### Finding the biaxial strain in the (0001) plane that gives Mg7Ti (P-6m2) a target mean nearest-neighbour distance

Using PBE as run in VASP 6.6.1, calculations are performed for Mg7Ti (P-6m2) at several values of the biaxial strain in the (0001) plane until its mean nearest-neighbour distance lies within 0.0003 Å of 3.0965 Å. The calculations are possible at the settings -0.75, 0, +0.75 and +1.5 % and at no others.

Starting at 0 %, the calculation returns 3.0944 Å. So far the value is too low. Since stretching a crystal usually moves its atoms apart, the next setting should lie on the side that corrects this, and +1.5 % was chosen. It gave 3.0973 Å.

Drawing a straight line through the last two runs places the target near +1.09 %. The closest setting that can be used is +0.75 %, and there the result is 3.0958 Å. The closest result is that of +0.75 %, with 3.0958 Å. It belongs to one of the two neighbouring settings +0.75 % and +1.5 %, whose results enclose the target of 3.0965 Å without either falling within the tolerance. A straight line between them reaches the target at about +1.10 %.

The following table gathers the runs described above and gives them in the order in which they were done.

| strain (%) | mean nearest-neighbour distance (Å) |
|---|---|
| 0 | 3.0944 |
| 1.5 | 3.0973 |
| 0.75 | 3.0958 |